# Finding a crystal with a wanted bulk modulus among crystals of three elements

We want to find, among 14 crystals of three elements, one with a bulk modulus of 227.92 GPa give or take 7.00 GPa. Each candidate is calculated in turn using MACE 0.3.16 with MACE-MPA-0.

Earlier calculations give the volume per atom of all candidates, collected in the following table.

| candidate | structure | volume per atom (Å³) |
|---|---|---|
| AlGaSe3 | R3c | 21.6 |
| Al8Cu3Ag | C222 | 15.7 |
| HfNb3O8 | Cmmm | 12.4 |
| TaMnP2 | P-3m1 | 14.0 |
| Co4SiGe3 | R3 | 12.0 |
| LiInTe2 | P3m1 | 33.7 |
| ZnRuAs2 | R3m | 22.0 |
| NbCrN2 | P3m1 | 11.4 |
| HfMoS3 | P2_1/m | 18.1 |
| CrCoSn2 | P2/m | 18.2 |
| Ga3In5Pd4 | P-43m | 21.1 |
| Ta2NbC3 | Cmcm | 11.3 |
| Co3Ni4Cu | P3m1 | 11.1 |
| Li9SbAs2 | Immm | 15.6 |

Previous results for crystals of three elements show bulk modulus mostly decreasing as volume per atom increases, so the candidates are chosen with that in mind.

For CrCoSn2, the first candidate, we get 99.05 GPa. We need to go up, so we try Ta2NbC3, whose volume per atom of 11.3 Å³ is smaller. The calculation gives 368.16 GPa. From the last two results, a linear estimate gives a volume per atom of about 14.9 Å³. Li9SbAs2, at 15.6 Å³, is the closest remaining candidate, and the calculation gives 40.21 GPa. The last two results, joined by a straight line, point to a volume per atom near 13.1 Å³. Running HfNb3O8, whose volume per atom of 12.4 Å³ is the nearest among those left, gives 224.56 GPa. Since the value is within the tolerance, this is the crystal the search was meant to find.